### Search among crystals of space group Pm-3m that contain oxygen for a specified density

The aim was to find which of 11 crystals of space group Pm-3m that contain oxygen has a density of 1.90 g/cm³ to within 0.20 g/cm³. Candidates were calculated one after another with VASP 6.6.1 at the PBEsol level. Values of the mean atomic mass, available for all candidates beforehand, are collected below.

```
candidate	mean atomic mass (u)
Sr3CdO4	54.9
Sr3PbO	97.2
Pr3InO	110.7
Sr3SiO	61.4
Sr3GeO	70.3
Zr3SnO8	43.4
Rb3BrO	70.5
Mg3SiO	23.4
Zn3SnO	66.2
Ca3SiO	32.9
Li8SO3	11.3
```

Among crystals of space group Pm-3m that contain oxygen, a higher mean atomic mass has been found in earlier results to go mostly with a higher density, and the selection was guided accordingly.

The search was started with Sr3PbO, giving 6.00 g/cm³. A crystal with a lower mean atomic mass was required, since the result was too high. For Ca3SiO, with 32.9 u, the calculation yielded 2.70 g/cm³. A straight line through the last two results put the target at a mean atomic mass of about 17.3 u. Of the candidates left, Li8SO3 came nearest, at 11.3 u, and gave 1.93 g/cm³. With this value, the crystal sought was found, and no further candidates were examined.